Here we search for one setting. What biaxial strain in the (100) plane brings the mean nearest-neighbour distance of Si3Ge (P-4m2) to 2.424 Å? We accept any result within 0.002 Å. The runs use GPAW with PBE. We can only run the calculation at a fixed set of settings. These are 0, +1.2, +2.4 and +3.6 %.

We begin with a run at 0 %. It returns 2.390 Å. We are too low at the moment. Recall that stretching a crystal usually moves its atoms apart. This points us to +2.4 %, which gives 2.413 Å.

Fit a straight line to the last two points. The target falls at roughly +3.5 %. So we run at +3.6 %, the nearest setting. We get 2.425 Å. This is within the tolerance, and the search ends. In total we made three runs.